Which of 10 crystals of space group C2 has a minimum direct gap of 4.8 eV, give or take 0.2 eV? To answer this, we calculate the minimum direct gap of one candidate after another, using r2SCAN in the unnamed code. The following table shows the volume per atom for each candidate, as obtained in earlier calculations.

```
candidate,volume per atom (Å³)
LaYSi2O7,13.743
AlGaP2S8,22.662
Ga2Cu2Se3S,20.959
ScAlSi2O7,10.429
Zn2Cd3Sn3O8,14.991
Ga2Cu2Te3S,24.910
Mg6TeS5,24.257
LaYTa2O8,13.038
Li4TiCO6,9.924
Au4N3Cl3,18.614
```

Earlier results for crystals of space group C2 show that those with a larger volume per atom mostly have a smaller minimum direct gap, and we use this to guide the choice of candidates. The first candidate is Ga2Cu2Se3S, and the calculation gives 0.7 eV. That falls short of the target, so we move to ScAlSi2O7, which has a smaller volume per atom of 10.429 Å³. The calculation gives 5.3 eV. A straight line through the last two results puts the target at a volume per atom of about 11.574 Å³. Of the candidates left, LaYTa2O8 is closest, at 13.038 Å³. It gives 4.8 eV. The search among the crystals is complete, since this one meets the target of 4.8 eV.